Suppose we need the pressure of Au (diamond) to be 2.0 GPa, within 0.6 GPa. Calculations with RPBE in the unnamed code tell us which volume per atom achieves this. Calculations are available only at the following settings: 27.052, 28.281, 29.511 and 34.429 Å³.

The first run, at 34.429 Å³, gives −3.3 GPa. The value so far is too low. Since a smaller volume means a higher pressure, the next setting to try is 29.511 Å³, which gives 1.9 GPa. With 1.9 GPa at 29.511 Å³, the target of 2.0 GPa is met, and the search ends after two runs.